The aim is to find the strain along [001] under uniaxial stress at which GaAs (zinc blende) has a mean nearest-neighbour distance of 2.4785 Å within 0.0004 Å, using PBE calculations in Quantum ESPRESSO. Runs are available only at -3, -2, -1 and 0 %.

We begin at 0 % and obtain 2.4874 Å. The last result is too high. Given that stretching a crystal usually moves its atoms apart, the search continues with -1 %. The result there is 2.4841 Å.

A straight line through the last two runs reaches the target at about -2.7 %. The nearest available setting, -3 %, gives 2.4786 Å. The search is complete after three runs, since this value is within the tolerance.

The table below lists all runs described above in the order in which they were made.

| strain (%) | mean nearest-neighbour distance (Å) |
|---|---|
| 0 | 2.4874 |
| -1 | 2.4841 |
| -3 | 2.4786 |